The transverse speed of sound of crystals that contain aluminium and the search for a target value

Here, 13 crystals that contain aluminium are candidates. One of them should have a transverse speed of sound of 3.119 km/s, within 0.100 km/s. The candidates are calculated one by one with PET-OMat-S, using UPET. Earlier calculations give the following values of volume per atom for the candidates.

| candidate | volume per atom (Å³) |
|---|---|
| Al3Ni4Sn (Im-3m) | 13.0 |
| YSc2Al2N5 (R3m) | 10.9 |
| Al3BiSbP (P3m1) | 27.8 |
| Sc4AlIn2N7 (R3m) | 11.5 |
| Al5Ru3Mo3 (Cm) | 14.9 |
| AlGaCo2 (Heusler) | 11.8 |
| Al3Ni12Hg (P4/mmm) | 11.7 |
| Ti2AlW (P4/mmm) | 16.3 |
| AlNi2SbO6 (R3) | 10.3 |
| AlGa3InSb4As (Cm) | 29.8 |
| Al8Co3Ru5 (Pmmm) | 12.9 |
| AlN (wurtzite) | 10.6 |
| Al4In2P5N (Cm) | 20.6 |

The choice is guided by earlier results for crystals that contain aluminium. In these, a larger volume per atom mostly went with a lower transverse speed of sound. A first calculation is made for Al8Co3Ru5. It gives 3.722 km/s. The result is too high. A larger volume per atom is therefore sought. Ti2AlW is chosen (16.3 Å³), and it gives 3.004 km/s. The last two results are joined by a straight line. It meets the target near a volume per atom of 15.8 Å³. So Al5Ru3Mo3 is taken, at 14.9 Å³, and gives 3.133 km/s. With this crystal, the search is complete after three runs.